Identification of a crystal with a specified band gap among crystals that contain magnesium

A band gap of 7.69 eV, within 0.10 eV, is the target of this search among 14 crystals that contain magnesium. For each candidate, the band gap is obtained from a separate HSEsol calculation in VASP. These calculations were performed on structures that had already been relaxed at the LDA level.

For all candidates, the mean atomic mass is available in advance, as listed below.

| candidate | mean atomic mass (u) |
|---|---|
| MgZn2S3 (Cc) | 42 |
| Mg2ZnHg3Te6 (Cm) | 123 |
| MgZn2S3 (Cm) | 42 |
| MgTiO3 (P4mm) | 24 |
| MgZnCdHg3Te6 (P1) | 131 |
| MgH2 (rutile) | 9 |
| MgZn2S3 (Imm2) | 42 |
| Mg6TeSe5 (R3) | 56 |
| Mg2CdO3 (P-3m1) | 35 |
| Mg6Te2SeS3 (P3m1) | 48 |
| Mg2CdHg2S5 (I-4m2) | 72 |
| Li6MgCl8 (Fm-3m) | 23 |
| MgSnSeS (R3m) | 64 |
| Mg3SeS2 (P3m1) | 36 |

In earlier results for crystals that contain magnesium, the band gap is mostly smaller when the mean atomic mass is higher. The selection of candidates is based on this.

The first candidate is Mg3SeS2, for which a band gap of 3.79 eV is obtained. The last result falls short of the target. A candidate with a lower mean atomic mass is therefore calculated: Li6MgCl8 (23 u), which yields 7.69 eV. This crystal is therefore accepted as the one looked for, and the search is concluded.